Here, 8 crystals of space group Imm2 are candidates, and the task is to find one whose effective hole mass is 0.08 mₑ, within 0.01 mₑ. Effective hole mass is calculated for each in turn with PBE+D3 in CP2K 2026.2.

Earlier calculations give the band gap for each candidate, as listed below.

```
candidate,band gap (eV)
Al3In2Sb4As,0.425
ZnCd4Se5,0.608
ZnCd4Te5,0.682
MgZn2Te3,1.533
MgSiO3,4.240
GaIn2P3,0.709
Al2Ga3Sb3P2,0.318
Al3AsP2,1.489
```

In earlier results for crystals of space group Imm2, crystals with a larger band gap mostly show a larger effective hole mass, and the candidates are chosen accordingly.

For the first candidate, ZnCd4Te5, the result is 0.14 mₑ. Since the result is too high, Al3In2Sb4As is chosen for its smaller band gap (0.425 eV). It gives 0.09 mₑ. Here the result falls within the tolerance, identifying this crystal as the one looked for.